To locate the biaxial strain in the (001) plane giving a density of 8.246 g/cm³ (within 0.010 g/cm³) for Co2SiGe (P2_1), a series of PET-OMAD-S+D3(BJ) calculations was run in UPET 0.3.1. The grid of settings comprised 0, +1, +2 and +3 % only.

The search began at 0 %, where the value was 8.350 g/cm³. The run so far had given a value that was too high. The next setting, +2 %, was taken on the side indicated because stretching a crystal usually lowers its density. It yielded 8.153 g/cm³. From the last two points, a linear estimate put the target at roughly +1.1 %. The closest setting, +1 %, was used next and gave 8.252 g/cm³. The result met the target of 8.246 g/cm³ within the tolerance, so no further runs were made.